# Picking one of the crystals that contain zinc by its Debye temperature

Here the question was which of 12 crystals that contain zinc reaches a Debye temperature of 265.6 K, to within 10.0 K. The candidates were done one after another with MACE-MPA-0 in MACE. The table below gives the mean atomic mass of each candidate, which was known in advance.

| candidate | mean atomic mass (u) |
|---|---|
| ZnCd4O5 (I4/m) | 60 |
| Rb4ZnAsP (R3m) | 73 |
| Li4ZnGaAg2 (R3m) | 47 |
| ZnBeS2 (P3m1) | 35 |
| YZnNi4 (Cmmm) | 65 |
| CaZnTeSe (P3m1) | 78 |
| Lu2ZnS4 (spinel) | 78 |
| Zn2GaNi3 (P4/mmm) | 63 |
| Mg3ZnCd2O6 (Cm) | 38 |
| CaZn3O4 (I-42m) | 38 |
| Zn3CdO4 (Pm-3m) | 47 |
| Mg2ZnCdAgAu (P3m1) | 89 |

For crystals that contain zinc, earlier results suggest a trend: the mean atomic mass and the Debye temperature tend to move in opposite directions, so those with a higher mean atomic mass mostly have a lower Debye temperature. This guides which one to pick.

1. For the first run I took Rb4ZnAsP, and the result is 130.4 K.
2. The value is too low. Going to a lower mean atomic mass leads to Li4ZnGaAg2 at 47 u, which gives 269.8 K.

This is close enough to the target of 265.6 K, so the search ends here, after two runs.